We seek the biaxial strain in the (010) plane at which the volume per atom of BaCaTi2O6 (Amm2) equals 12.33 Å³ to within 0.05 Å³. The calculations use PBEsol as implemented in VASP. Runs are limited to -3, -1.5, 0, +1.5 and +3 %, and no intermediate settings are available.

A first calculation is made at 0 % and gives 12.07 Å³.

Physically, stretching a crystal usually gives it more volume. As the value so far is too low, the next run was made with +1.5 %, which yields 12.34 Å³. The target value is thus reached within the tolerance, and the search ends at this point.